The aim is to find, among 11 crystals of space group R32, one with a minimum direct gap of 3.1 eV, within 0.1 eV. Candidates are calculated one by one with LDA in VASP 6.6.1. From earlier calculations, the formation energy values are as follows.

| candidate | formation energy (eV/atom) |
|---|---|
| HfAl2PbO6 | -2.9983 |
| SrZrAl2O6 | -3.4706 |
| BaZrAl2O6 | -3.3189 |
| Ag3AuS2 | -0.0401 |
| ScGaO3 | -3.0472 |
| TaNbCu2O6 | -2.3106 |
| SrAl2SnO6 | -2.9021 |
| LaAl2BiO6 | -3.1411 |
| LaLuAl2O6 | -3.7616 |
| YAlO3 | -3.5410 |
| AlGaO3 | -2.8592 |

Earlier results for crystals of space group R32 show that those with a higher formation energy mostly have a smaller minimum direct gap. This guides the choice.

For LaAl2BiO6, the first candidate, the minimum direct gap comes out as 2.9 eV. Since the value is below the target, a candidate with a lower formation energy follows: BaZrAl2O6, at -3.3189 eV/atom. Result: 3.1 eV. This is the crystal sought, and the search ends.